The task is to find which of 15 crystals of space group R3m has a minimum direct gap of 2.034 eV, within 0.100 eV. We calculate the minimum direct gap for one candidate at a time with MS2 in GPAW 26.7.0. The geometries come from an earlier relaxation with PBEsol.

We already know the mean atomic mass of all candidates. Here it is:

```
candidate,mean atomic mass (u)
K4ZnAsP,46.81
InCuAsCl,72.18
Al2AsP,39.96
Ga2O3,37.49
Cd2SeS,83.96
GaAlAs2,61.64
InAuAsCl,105.54
CdPbSeS,107.66
MgPbSeS,85.63
GeSnTeS,87.75
Ga2AsP,61.34
AgAuI2,139.66
ZnCdTeSe,96.09
GaInSbP,84.32
NaAgBrCl,61.55
```

The choice is guided by what earlier results show for crystals of space group R3m: where the mean atomic mass is higher, the minimum direct gap is mostly smaller.

The search begins with InAuAsCl. Its minimum direct gap is 0.338 eV. The value is below the target, so we go to a lower mean atomic mass. K4ZnAsP, with 46.81 u, gives 1.322 eV. We are below the target. The next crystal, Ga2O3, has a lower mean atomic mass (37.49 u) and gives 2.088 eV. This is the one we were looking for, found after three runs.